The task was to find the strain along [1-100] under uniaxial stress at which the volume per atom of MgSiO3 (R-3) reached 8.64 Å³, within 0.01 Å³. This was answered with calculations using PBEsol in VASP 6.6.1. The available settings were -4.5, -3, -1.5 and 0 %, and no runs were made at other values.

At 0 %, the first calculation gave 8.84 Å³. The result was too high, and it is known that stretching a crystal usually gives it more volume. The search therefore moved to -1.5 %, which gave 8.77 Å³.

A linear estimate from the last two runs put the target at about -4.3 %, so we ran at -4.5 %, the closest setting available. It gave 8.64 Å³. That result was close enough to 8.64 Å³, so the search stopped after three runs.